We seek the biaxial strain in the (001) plane at which SiO2 (rutile) has a c-axis lattice thermal conductivity at 300 K of 123 W/(m K) (tolerance 2 W/(m K)). The c-axis lattice thermal conductivity at 300 K is calculated with PBEsol, using Quantum ESPRESSO. Only -2, -1, 0, +1 and +2 % may be used as settings for the runs.

A first calculation at 0 % yields 113 W/(m K). The result is too low. To find the direction a second run is needed: at −1 % it gives 123 W/(m K). This is within the tolerance of the target, so the search ends here.